# Finding a target formation energy among crystals of space group Fm-3m

The task is to find, among 11 crystals of space group Fm-3m, one with a formation energy of -2.67 eV/atom, within 0.10 eV/atom. Candidates are calculated one by one with PBE in VASP. From earlier calculations, the mean nearest-neighbour distance is known for every candidate. It is listed below.

```
candidate	mean nearest-neighbour distance (Å)
Fe3Pb	2.6604
BaSrHf2O6	2.2582
TaPb2SbO6	2.2227
Cs2WCl6	2.6899
Ca2TiMoO6	2.1211
Li3La	3.2342
Sr2ZrPbO6	2.2634
Cs2SeBr6	2.9074
AlFeBi2O6	2.0551
Ba2TiRuO6	2.1783
Sr2NbGaO6	2.1549
```

In crystals of space group Fm-3m, the formation energy is mostly higher where the mean nearest-neighbour distance is larger. Earlier results show this, and we use it to choose. The first candidate is Li3La. Its formation energy comes out at 0.19 eV/atom. The result is above the target. So the next pick is Sr2ZrPbO6, with a smaller mean nearest-neighbour distance of 2.2634 Å. It gives -2.46 eV/atom. Linear estimate from the last two results: a mean nearest-neighbour distance of about 2.1865 Å. The nearest remaining candidate is Ba2TiRuO6 (2.1783 Å). Result: -2.44 eV/atom. With Ba2TiRuO6 the result got worse, not better. So the mean nearest-neighbour distance is not the whole story. The search continues. Since the result is too high, the next candidate has a smaller mean nearest-neighbour distance. This is Ca2TiMoO6, with 2.1211 Å. Its result: -2.72 eV/atom. The result is within the tolerance. The search ends with this crystal.